We ask which of 10 crystals of space group I4/mmm that contain nitrogen has a band gap of 1.537 eV, within 0.070 eV. The band gap is calculated with HSE06 in the unnamed code, one candidate at a time. The geometries were taken from an earlier relaxation with PBE. The known mean atomic mass of each candidate is shown below.

| candidate | mean atomic mass (u) |
|---|---|
| YSc2GaN4 | 38.07 |
| Sc4AlN5 | 27.68 |
| Nb4VN5 | 49.26 |
| YAlIn2N4 | 50.19 |
| Sc3Ga2N5 | 34.43 |
| Sc3GaN4 | 32.58 |
| TaNb4N5 | 62.26 |
| YAl2GaN4 | 33.58 |
| Fe14CoNiN4 | 47.77 |
| Sc3In2N5 | 43.45 |

The choice of candidates is guided by earlier results for crystals of space group I4/mmm that contain nitrogen, in which a higher mean atomic mass usually came with a smaller band gap.

1. We begin with Sc3In2N5, for which the calculation gives 1.380 eV.
2. Being below the target, this result leads us to YSc2GaN4, which has a lower mean atomic mass of 38.07 u. The calculation returns 1.584 eV.

Since this result falls within the tolerance, this is the crystal that was sought, found after two runs.